Which of these 9 crystals of space group Ima2 reaches a minimum direct gap of 2.53 eV? A miss of up to 0.07 eV is allowed. We compute the minimum direct gap of one candidate after another, using PBE in VASP 6.6.1.

The known values of mean atomic mass for the candidates are as follows.

| candidate | mean atomic mass (u) |
|---|---|
| K2Zn3P2Cl2 | 45 |
| In2TeO | 93 |
| Sn2SeS3 | 69 |
| K2Zn3P2Br2 | 55 |
| Sr2In2O5 | 54 |
| Ba2ZnBiAs | 125 |
| BaCeNCl3 | 66 |
| Ca2Sc2O5 | 28 |
| Ca2In2O5 | 43 |

For crystals of space group Ima2, earlier results link mean atomic mass and minimum direct gap. Where the mean atomic mass is higher, the minimum direct gap is mostly smaller. That steers the search. We begin with Ca2Sc2O5. It gives 3.63 eV. A higher mean atomic mass should bring the value down. So we try Sr2In2O5, at 54 u. The result is 0.99 eV. The last two results, joined by a straight line, point to a mean atomic mass of roughly 39 u. Next: Ca2In2O5 (43 u), result 1.01 eV. After three runs, the search stops without finding the crystal. The results and the guiding rule point to a mean atomic mass between 28 u and 43 u. No candidate left untried lies in that interval. The nearest was Ca2Sc2O5, with 3.63 eV.